## Which strain along [110] under uniaxial stress gives LaNdCuO4 (I4mm) the volume per atom we want

At what strain along [110] under uniaxial stress does the volume per atom of LaNdCuO4 (I4mm) come to 13.908 Å³ (within 0.008 Å³)? To find out, we ran PBE calculations in VASP. Runs can only be done at the following settings: -2.4, -1.6, -0.8 and 0 %.

The first run, at 0 %, gives 13.923 Å³. We know that stretching a crystal usually gives it more volume. With the current value too high, that points toward -0.8 %, which comes out at 13.884 Å³. Between the neighbouring settings -0.8 % and 0 %, the result passes 13.908 Å³, but neither run is close enough to count. The best we have is 0 %, with 13.923 Å³. If the result changed linearly between the two, the target would be reached at about -0.31 %.